Search for a target density of states near the Fermi level among crystals that contain ruthenium

We looked for a density of states near the Fermi level of 0.646 states/eV per atom, within 0.030 states/eV per atom, among 15 crystals that contain ruthenium. One candidate at a time was calculated with r2SCAN in VASP 6.6.1. The crystal structures had been relaxed beforehand with a different method, PBE.

The table below gives the known mean atomic mass for each candidate.

```
candidate           mean atomic mass (u)
NbAlRu2 (P4/mmm)                    80.5
FeRu (CsCl type)                    78.5
Ni3RuSi3Ge (Pm)                     54.3
RbLaRu2O6 (P4/mmm)                  52.3
Ba2NbRuO6 (Fm-3m)                   56.5
Ru6WMo (P-6m2)                     110.8
CuAgIrRu (P3m1)                    116.2
AlRuBi2O6 (I4/m)                    64.2
Hf3CoRu2As3 (Amm2)                 113.5
Ti3CoRuMo (P4mm)                    66.6
Pt2Ru (Immm)                       163.7
TiRuSn (P6_3/mmc)                   89.2
Ca2NbRuO6 (I4/m)                    37.0
NbRuPb2O6 (I4/m)                    70.4
Ru2Si (P6_3/mmc)                    76.7
```

Among crystals that contain ruthenium, a higher mean atomic mass mostly goes with a higher density of states near the Fermi level, according to earlier results. We use this to guide the search. NbAlRu2 was calculated first and gave a density of states near the Fermi level of 0.281 states/eV per atom. Since the value was below the target, we chose a crystal with a higher mean atomic mass. The choice was Ru6WMo, at 110.8 u, which gave 1.001 states/eV per atom. From the last two results, a linear estimate puts the target at a mean atomic mass of roughly 95.9 u. Among those left, TiRuSn is nearest with 89.2 u. It yielded 0.627 states/eV per atom. It is therefore the crystal that was looked for. The search required three runs.